# A scan over the biaxial strain in the (001) plane to reach a wanted volume per atom for HfTiPb2O6 (Pmm2)

The question here is at which biaxial strain in the (001) plane the volume per atom of HfTiPb2O6 (Pmm2) reaches 14.25 Å³, within 0.05 Å³. We answer it with PBE calculations in VASP. Runs can be done at -3, -2, -1 and 0 %, but not at any setting in between or beyond.

A first calculation at 0 % yields 13.93 Å³. The first run used the setting at one end of the range, and its value came out too low. That leaves only settings on one side, so the next run uses -2 %. It gives 14.11 Å³.

A straight line through the last two runs reaches the target at about -3.6 %. The nearest available setting is -3 %, which gives 14.35 Å³. The search ends without a match. The neighbouring settings -3 % and -2 % give results on either side of 14.25 Å³, and neither falls within the tolerance. Closest is -3 %, at 14.35 Å³. Drawing a straight line between them puts the target at roughly -2.6 %.